Our task is to find a crystal. It should have an ionisation energy of 5.25 eV, within 0.04 eV. The candidates are 10 films that contain antimony, and we calculate them one by one with HSE06@PBE in GPAW. Before these calculations, the structures were relaxed. The method used for that step was PBEsol.

Here is a table of the band gap for all candidates. The values come from earlier calculations.

<table>
<tr><th>candidate</th><th>crystal structure</th><th>film</th><th>band gap (eV)</th></tr>
<tr><td>Al3SbAs2(11-20)</td><td>P3m1</td><td>4.1 Å</td><td>2.400</td></tr>
<tr><td>GaSb(10-10)</td><td>wurtzite</td><td>3.7 Å</td><td>1.802</td></tr>
<tr><td>AlGa2SbAs2(100)</td><td>Pmn2_1</td><td>8.2 Å</td><td>1.481</td></tr>
<tr><td>Si6Sb2N4O3(010)</td><td>–</td><td>8 Å, Sb at the surface</td><td>2.183</td></tr>
<tr><td>B10Sb2P3N5(11-20)</td><td>–</td><td>7 Å, Sb at the surface</td><td>1.229</td></tr>
<tr><td>Ga3Sb2P(10-10)</td><td>–</td><td>11 Å, P at the surface</td><td>0.916</td></tr>
<tr><td>NaLiSb2Se4(010)</td><td>Cm</td><td>8.6 Å</td><td>0.750</td></tr>
<tr><td>Ga5SbAs4(010)</td><td>Cm</td><td>4.1 Å</td><td>2.040</td></tr>
<tr><td>AlGaInSb3(100)</td><td>Imm2</td><td>11.1 Å</td><td>1.025</td></tr>
<tr><td>Al3Sb2P(100)</td><td>Imm2</td><td>4.2 Å</td><td>2.300</td></tr>
</table>

Earlier work on films that contain antimony gives us a hint. If the band gap is larger, the ionisation energy is mostly higher as well. We follow this hint when choosing. We start with AlGaInSb3(100). The calculation gives 4.84 eV. The value lies below the target. The next candidate should have a larger band gap. GaSb(10-10) has 1.802 eV, and it gives 5.24 eV. That is a match. The crystal meets the target of 5.25 eV, and the search ends after two runs.